We ask what biaxial strain in the (001) plane brings the minimum direct gap of AlGaO3 (Cm) to 3.46 eV, allowing a deviation of 0.02 eV. The answer is sought through calculations with PBE+D4 in CP2K. It should be said that the structures were not relaxed in these calculations but had been relaxed beforehand with PBEsol. The search is confined to the settings -1.5, -0.75, 0, +0.75 and +1.5 %, since these are the only ones at which a run can be made.

Starting at +0.75 %, one obtains 3.19 eV.

The result falls short of the target. With only one run it is not yet known which way the setting should change, so a second run follows at -0.75 %, and it yields 3.39 eV.

On a linear estimate based on the last two runs the target lies at roughly -1.27 %. Of the settings available, -1.5 % comes closest, and there the result is 3.47 eV.

This lies within the tolerance, and the search ends here.

For reference, the table below lists every run discussed so far, arranged in the sequence in which each was made.

```
strain (%)  minimum direct gap (eV)
0.75                           3.19
-0.75                          3.39
-1.5                           3.47
```